## A search over crystals of space group R3m for a given density

Among 12 crystals of space group R3m, I looked for one with a density of 4.40 g/cm³ to within 0.10 g/cm³. The calculations were done with MACE-MPA-0 in MACE 0.3.16, one candidate at a time. Below, each candidate is listed with its mean atomic mass, which was known beforehand.

\begin{tabular}{lr}
\hline
candidate & mean atomic mass (u) \\
\hline
Si5Ge4C & 44 \\
Al8SbP7 & 35 \\
HfTaAl4C5 & 48 \\
KNbSe3 & 74 \\
HfVSiC & 67 \\
Si3Ge2Sn5 & 82 \\
ScBAsP & 40 \\
Si3GeSn & 55 \\
LiGaAsI & 70 \\
Zn7Se5S2 & 65 \\
GaIn3As4 & 89 \\
MgAlInO4 & 33 \\
\hline
\end{tabular}

Earlier results for crystals of space group R3m show that those with a higher mean atomic mass mostly have a higher density, so I used that to guide the choice. The first calculation, for LiGaAsI, gave 4.18 g/cm³. Too low, so the search moved to a higher mean atomic mass. The next candidate, KNbSe3 with 74 u, gave 4.34 g/cm³. That matches the target of 4.40 g/cm³ within the tolerance, so this is the crystal I was looking for. It took two runs to find it.